### Looking through crystals that contain cadmium for a target band gap

The goal here is to find, among 12 crystals that contain cadmium, a crystal with a band gap of 1.062 eV, within 0.100 eV. Each candidate is calculated separately with HSE06 in the unnamed code. Note the two steps: the structures were relaxed with LDA, and the properties were calculated afterwards with a different method. For every candidate, the mean atomic mass is already known. It is given in the following table.

| candidate | mean atomic mass (u) |
|---|---|
| V2Cd2O7 (C2/m) | 39.88 |
| CdSn5Se6 (Cmm2) | 98.32 |
| AlInCdO4 (R3m) | 45.46 |
| CdPt2Se3 (P-3m1) | 123.25 |
| MnCd2NiO4 (P3m1) | 50.31 |
| CdNiS2 (Fd-3m) | 58.81 |
| CdNiO2 (P3m1) | 50.78 |
| CdO (wurtzite) | 64.20 |
| ScInCdO4 (R3m) | 48.03 |
| YInCdO4 (R3m) | 54.30 |
| ZnCdTeSe (R3m) | 96.09 |
| ZnCdO2 (P3m1) | 52.45 |

In earlier results for crystals that contain cadmium, the mean atomic mass and the band gap mostly move in opposite directions, so a higher mean atomic mass points to a smaller band gap. This guides the choice. For CdPt2Se3, the first candidate, the calculated band gap is 0.000 eV. That is too low. Moving to a lower mean atomic mass, we take CdSn5Se6, whose mean atomic mass is 98.32 u. Its result is 0.000 eV. Since the result is below the target, we look for a lower mean atomic mass. CdO, at 64.20 u, gives 1.123 eV. The search ends here, as this crystal matches what we were looking for.